**Candidate search for a specified formation energy among crystals that contain aluminium**

Among 13 crystals that contain aluminium, a crystal with a formation energy of -0.9245 eV/atom, within 0.1000 eV/atom, was sought. Candidates were calculated one after another using PBEsol in VASP 6.6.1.

The following values of volume per atom, one per candidate, came from earlier calculations.

```
candidate       structure  volume per atom (Å³)
YSc2Al3N6              C2                 10.41
Al3Pb2               Immm                 22.53
AlCuTe2            Pmn2_1                 27.06
Al5GaSb2P4             Cm                 23.00
AlIn3P4             I-43m                 19.19
AlNO4              P6_3mc                 14.70
MgAl2SnO6             R32                  9.57
AlBiSb2             P-4m2                 35.39
Sc2Nb2AlGa3Sb4         Cm                 19.36
VAlO4             P-42_1m                  9.58
YSc2AlGaN5             Cm                 11.06
Al3InAs2P2           Fmm2                 22.77
Ti2Al3N3O4          I-4m2                 10.71
```

Earlier results for crystals that contain aluminium showed that those with a larger volume per atom mostly had a higher formation energy. This guided the choice of candidates. MgAl2SnO6 was calculated first and gave -2.5277 eV/atom. The value was too low. The search moved to a larger volume per atom with Al5GaSb2P4 (23.00 Å³), which gave -0.3425 eV/atom. A straight line through the last two results put the target at a volume per atom of about 19.42 Å³. Of the remaining candidates, Sc2Nb2AlGa3Sb4 came nearest, with 19.36 Å³, and it gave -0.3382 eV/atom. The result for Sc2Nb2AlGa3Sb4 did not follow the rule of thumb and moved away from the target. Volume per atom was evidently not all that mattered, and further candidates were calculated. Since the last result exceeded the target, AlNO4 was tried next, as its volume per atom of 14.70 Å³ was smaller. It gave -0.9079 eV/atom. Its result lay close enough to the target of -0.9245 eV/atom, so this was the crystal that was looked for.